Problem: which of 14 crystals that contain nitrogen has an elastic constant C11 of 458 GPa, within 20 GPa? We calculate the elastic constant C11 one candidate at a time, with MACE-MPA-0 in MACE 0.3.16.

The table lists the formation energy of each candidate. These values come from earlier calculations.

```
candidate     structure  formation energy (eV/atom)
TaV4CN4            P3m1                     -0.7940
TaNb3CN3            R3m                     -0.8700
RbScFeN2          P-4m2                     -0.5379
AlGa2SbAs2N2       P3m1                     -0.1256
ZrHfCrN3           P3m1                     -1.3202
Hf2CrCN2         I4/mmm                     -1.2001
Li2Pd3SN8          R-3m                      0.8984
Hf3TiCN3           I4mm                     -1.6459
YScN2            P4/mmm                     -1.7652
ZrNbN2           P4/mmm                     -1.3413
ZrMoN2         P6_3/mmc                     -0.8015
Ca6SiBiN2         Fm-3m                     -0.8370
Zr8Al2C3N3        P-3m1                     -1.1142
ZnSiN2            P-6m2                     -0.0621
```

Earlier results for crystals that contain nitrogen show a trend. Those with a higher formation energy mostly have a lower elastic constant C11. We use this to guide the choice.

Step 1: calculate ZrMoN2. The result is 506 GPa.

The last result lies above the target. We pick RbScFeN2, since its formation energy of -0.5379 eV/atom is higher. Its result is 84 GPa.

A linear estimate from the last two results suggests a formation energy of about -0.7715 eV/atom. Among those left, TaV4CN4 is nearest, at -0.7940 eV/atom. Its result is 458 GPa.

The tolerance is met. We have found the crystal after three runs.